# Search for a given bulk modulus among crystals of two elements

Which of 11 crystals of two elements has a bulk modulus of 42.6 GPa, within a tolerance of 3.0 GPa? To answer this, the bulk modulus is computed for each candidate in turn with SevenNet-0+D3(BJ) in SevenNet 0.13.0.

For each candidate the volume per atom is known from prior calculations, as set out below.

<table>
<tr><th>candidate</th><th>structure</th><th>volume per atom (Å³)</th></tr>
<tr><td>Bi2Te3</td><td>R3m</td><td>33.8</td></tr>
<tr><td>InS</td><td>R3m</td><td>26.0</td></tr>
<tr><td>MgO</td><td>zinc blende</td><td>12.0</td></tr>
<tr><td>KCl</td><td>rock salt</td><td>30.8</td></tr>
<tr><td>ZnSe</td><td>P6_3mc</td><td>22.8</td></tr>
<tr><td>Bi2Se3</td><td>R3m</td><td>28.4</td></tr>
<tr><td>CdTe</td><td>wurtzite</td><td>34.8</td></tr>
<tr><td>InTe</td><td>R3m</td><td>35.4</td></tr>
<tr><td>Sn3N4</td><td>P6_3/m</td><td>17.0</td></tr>
<tr><td>Sn3N4</td><td>I-43d</td><td>15.1</td></tr>
<tr><td>InSe</td><td>R3m</td><td>29.8</td></tr>
</table>

For crystals of two elements, the bulk modulus has been found in most cases to decrease as the volume per atom increases, which informs the selection of the next candidate.

1. The search begins with ZnSe, for which the calculation gives 64.9 GPa.
2. Since the value exceeds the target, the search turns to a crystal with a larger volume per atom, namely Bi2Se3 (28.4 Å³). The result is 43.0 GPa.

This crystal is therefore the one sought, and the search concludes.